Goal: find which of 10 crystals that contain zirconium has a formation energy of -1.07 eV/atom, within 0.08 eV/atom. Candidates are calculated one at a time with PBEsol in VASP.

Earlier calculations give the following mean nearest-neighbour distance for the candidates:

```
candidate           mean nearest-neighbour distance (Å)
ZrHf3Se8 (I-42m)                                  2.623
ZrSe (NiAs type)                                  2.726
ZrHf3N4 (Pm-3m)                                   2.253
Zr4WC5 (R-3m)                                     2.283
Zr8Al4CN3 (P-3m1)                                 2.435
ZrMoSi4 (F222)                                    2.555
CaSc2ZrO6 (I-42m)                                 2.111
Zr2SnPb3O9 (Cm)                                   2.112
ZrTiMn2O6 (R3)                                    2.000
ZrAs (zinc blende)                                2.595
```

The choice is guided by earlier results for crystals that contain zirconium: there, a larger mean nearest-neighbour distance mostly means a higher formation energy.

The first calculation, for ZrHf3N4, gives -1.97 eV/atom.

Since the value is too low, we pick Zr8Al4CN3, whose mean nearest-neighbour distance is larger at 2.435 Å. The result is -1.10 eV/atom.

Zr8Al4CN3 gives -1.10 eV/atom, which meets the target of -1.07 eV/atom. Total: two runs.